Which of 11 crystals that contain tin had an effective hole mass of 1.5 mₑ, within 0.1 mₑ? The effective hole mass was calculated for one candidate at a time with r2SCAN in VASP. The atomic positions and cells came from an earlier relaxation with PBEsol.

The table below shows the band gap for every candidate, taken from earlier calculations.

| candidate | structure | band gap (eV) |
|---|---|---|
| SiSn3O8 | Immm | 2.118 |
| GeSnN2 | Ima2 | 0.801 |
| ZrSiGeSnO8 | Pm | 2.528 |
| SiSnSe4 | C2 | 1.310 |
| Si3Ge2Sn | Imm2 | 0.456 |
| Hf2TiSnO8 | Immm | 2.449 |
| CsSnI2Cl | Pmmm | 1.833 |
| Hf2GeSnO8 | Immm | 2.683 |
| Y2TiSnO6 | R32 | 0.943 |
| Si2GeSnO8 | C2 | 4.056 |
| Sc2SnPbO6 | R32 | 1.313 |

The choice of candidates drew on a pattern seen earlier in crystals that contain tin: where the band gap was larger, the effective hole mass was mostly larger as well. First came Hf2GeSnO8, and its effective hole mass turned out to be 1.7 mₑ. Too high, and the search moved to a smaller band gap, choosing ZrSiGeSnO8 (2.528 eV), which gave 1.7 mₑ. With the result too high, the next pick was Hf2TiSnO8, whose band gap was smaller at 2.449 eV. It gave 1.8 mₑ. The result for Hf2TiSnO8 moved away from the target, against the rule of thumb, so the band gap was not all that counted. The search went on. With the result too high, the next pick was SiSn3O8, whose band gap was smaller at 2.118 eV. It gave 1.4 mₑ. That was close enough to 1.5 mₑ, so this crystal was the one the search had been looking for. It took four runs.